## Screening of crystals that contain lanthanum for a given formation energy

Which of 13 crystals that contain lanthanum has a formation energy of -2.399 eV/atom, within 0.100 eV/atom? Candidates are run in turn with MACE-MPA-0 in MACE. The candidates and their volumes per atom, as obtained in earlier calculations, are listed here.

```
candidate   structure  volume per atom (Å³)
LaNd             R-3m                 36.23
La2ScFeSe6      Fm-3m                 23.77
Ba2LaIrO6         R-3                 16.20
LaNi2Ge2       I4/mmm                 17.54
La3AgSiS7        P6_3                 23.24
La3AgSnS7        P6_3                 24.12
LaPd2As2       I4/mmm                 19.73
BaLaTiAlO6      F-43m                 12.06
LaY3N4          Pm-3m                 15.90
ThLaZn4          Pmma                 22.10
LaYTaNbO8          P2                 13.41
LaYSc2O6       P4/mmm                 13.24
NaLa2TaO6      P2_1/c                 14.30
```

Among crystals that contain lanthanum, a larger volume per atom has mostly gone with a higher formation energy in earlier results, and the search uses this to choose the next candidate.

First candidate: LaNi2Ge2. Calculated formation energy: -0.696 eV/atom. Too high. Moving to a smaller volume per atom, BaLaTiAlO6 (12.06 Å³) is calculated and yields -3.283 eV/atom. A straight line through the two latest points meets the target near a volume per atom of 13.93 Å³, so NaLa2TaO6 (14.30 Å³) is chosen. Result: -3.255 eV/atom. The value falls short of the target. Next is Ba2LaIrO6, which has a larger volume per atom (16.20 Å³). Result: -2.450 eV/atom. The value agrees with -2.399 eV/atom within tolerance, which identifies this crystal as the one being searched for.